### Locating the share of Cl replaced by Br at which Cs2SnCl6 (Fm-3m) reached the desired volume per atom

We sought the share of Cl replaced by Br at which Cs2SnCl6 (Fm-3m) had a volume per atom of 33.4 Å³, within 0.3 Å³, and answered the question with r2SCAN in GPAW. Only the settings 0, 33.3, 66.7, 83.3 and 100 % were open to calculation.

The search began at 0 %, where the value came out at 31.7 Å³.

A value that was too low came from the first run, which had used the outermost setting. This left settings on a single side, and the run with 33.3 % that came next gave 33.4 Å³. With this value inside the tolerance, the search was complete after two runs.